The share of S replaced by Se required for S (P3_121) to have a lattice parameter c of 4.819 Å, within a tolerance of 0.050 Å, is found through a series of rev-vdW-DF2 calculations in VASP. Calculations are available only at the settings 0, 33.3, 66.7 and 100 %.

At 0 %, the initial run gives 4.437 Å.

The value from the first run, made at the end of the available range, is too low. The search accordingly moves to the settings that remain on one side, beginning with 33.3 %, which gives 4.692 Å.

The direction was correct but the change too small. A run further on, at 66.7 %, yields 4.933 Å.

The search concludes without success. The target of 4.819 Å lies between the values for the adjacent settings 33.3 % and 66.7 %, and both miss it by more than the tolerance. The closer value, 4.933 Å, belongs to 66.7 %. A linear estimate puts the required setting at about 51 %.